Which biaxial strain in the (0001) plane gives LiAlO2 (R-3m) a volume per atom of 7.610 Å³, within 0.030 Å³? Calculations with PBEsol+D3 in SIESTA will tell us. Our options for the calculation are -2.4, -1.2, 0, +1.2 and +2.4 %. Any answer has to be one of these.

First we try 0 %, which gives 7.934 Å³.

With the value too high, and given that stretching a crystal usually gives it more volume, the next setting to try is -2.4 %. It gives 7.593 Å³.

That is within the tolerance, so we stop.